## Finding the strain along a shortest lattice vector under uniaxial stress that gives Sc2GeTe4 (single layer) a chosen film height

This search looks for the strain along a shortest lattice vector under uniaxial stress that gives Sc2GeTe4 (single layer) a film height of 10.444 Å, to within 0.006 Å. Each run is a PET-OMat-S calculation in UPET. The possible settings are 0, +0.8, +1.6 and +2.4 %. Values between them were not calculated.

The search starts at 0 %. This gives 10.463 Å. A result that is too high at an extreme setting leaves settings on one side only. The search therefore continued with +1.6 %. This run gave 10.401 Å. The last two runs define a straight line. It meets the target at about +0.49 %. The next run is at +0.8 %, the nearest setting. The result is 10.432 Å. No available setting met the tolerance. The target of 10.444 Å lies between the results for 0 % and +0.8 %, but neither is close enough. The closer result came from +0.8 %, with 10.432 Å. A straight line between the two results reaches 10.444 Å at about +0.49 %.

A full list of the runs follows. The table keeps the order in which they were made.

| strain (%) | height (Å) |
|---|---|
| 0 | 10.463 |
| 1.6 | 10.401 |
| 0.8 | 10.432 |